# A wanted volume per atom among crystals that contain tantalum

Which of these 9 crystals that contain tantalum has a volume per atom of 10.96 Å³, within 0.30 Å³? I calculate the volume per atom one candidate at a time, with PBE in VASP.

I already have the mean atomic mass for each candidate. It is listed here:

| candidate | structure | mean atomic mass (u) |
|---|---|---|
| ScTaO4 | C2/m | 48.3 |
| TaInCoRu | P4mm | 113.9 |
| Ta3Ge2PbC2 | Cmm2 | 114.9 |
| TaNbB2 | R-3m | 73.9 |
| HfTaN2 | Imm2 | 96.9 |
| Ta3Sn | Pm-3n | 165.4 |
| Ta4MnZn3Al4 | Amm2 | 90.2 |
| TaNbNi6 | P4/mmm | 78.3 |
| TaNb2CN2 | C2/m | 67.8 |

For crystals that contain tantalum, I know from earlier results that the volume per atom is mostly larger when the mean atomic mass is higher. I pick candidates accordingly.

First candidate: Ta4MnZn3Al4. Result: 15.16 Å³. The result is above the target, so the next pick has a lower mean atomic mass. That is TaNb2CN2, with 67.8 u, and it gives 10.97 Å³. So this is the one, and I stop here.